Which of the sheets that contain hydrogen reaches the wanted ionisation energy

Which of 9 sheets that contain hydrogen has an ionisation energy of 4.566 eV, within 0.070 eV? The ionisation energy is calculated with PBE+D3(BJ) in VASP 6.6.1, one candidate at a time. Known values of the band gap, from earlier calculations, are listed for each candidate below.

| candidate | form | band gap (eV) |
|---|---|---|
| HC | 2 layers | 3.49 |
| Mg2H2O3 | 2 layers | 2.77 |
| CaHBr | 2 layers | 4.18 |
| MgCdH4O4 | 2 layers | 2.46 |
| CdH2O2 | single layer | 2.27 |
| NaBH4O4 | single layer | 4.66 |
| SrH4O3 | single layer | 4.38 |
| CaH2O2 | 2 layers | 3.72 |
| MgH2O2 | 3 layers | 3.38 |

Among sheets that contain hydrogen, a larger band gap mostly goes with a higher ionisation energy, according to earlier results. The search uses this as a guide. The search starts with SrH4O3, which gives 5.753 eV. That is too high, so the next candidate has a smaller band gap: MgH2O2, with 3.38 eV. It gives 4.415 eV. A straight line through the last two results reaches the target at a band gap near 3.49 eV. Next is HC, closest at 3.49 eV, which gives 4.727 eV. The search ends without a match. Based on the results so far and the rule that guided the search, the wanted crystal should have a band gap between 3.38 eV and 3.49 eV. None of the untried candidates falls in that range. The closest result was that of MgH2O2, at 4.415 eV.